The effective hole mass as a selection criterion for crystals of space group P4/mmm

Which of 10 crystals of space group P4/mmm has an effective hole mass of 1.64 mₑ, within 0.04 mₑ? The effective hole mass is calculated for one candidate at a time with PBEsol in CP2K 2026.2. Lattice and atomic positions were taken from an earlier relaxation carried out with PBE. Before the search starts, the band gap of the candidates is already available from earlier calculations. The values are collected here.

```
candidate   band gap (eV)
TaAlPb2O6           1.345
Sr2HfTiO6           1.718
Sr3HfTi2O9          1.675
ZrTiPb2O6           2.135
Sr2TaAlO6           1.081
Ba2TaAlO6           0.898
LuYAl2O6            2.843
ScAlBi2O6           0.595
Ca2TaAlO6           1.682
Mg2HfTiO6           0.470
```

Earlier results for crystals of space group P4/mmm show that those with a larger band gap mostly have a smaller effective hole mass. This guides the choice of the next candidate.

Ba2TaAlO6 is calculated first, and its effective hole mass is 1.44 mₑ. The result lies below the target, which points to a smaller band gap. The next candidate is ScAlBi2O6, with 0.595 eV, and it gives 1.56 mₑ. The value is too low. We move to a smaller band gap and take Mg2HfTiO6 (0.470 eV), which gives 1.61 mₑ. This crystal is the one that was looked for, so the search ends here.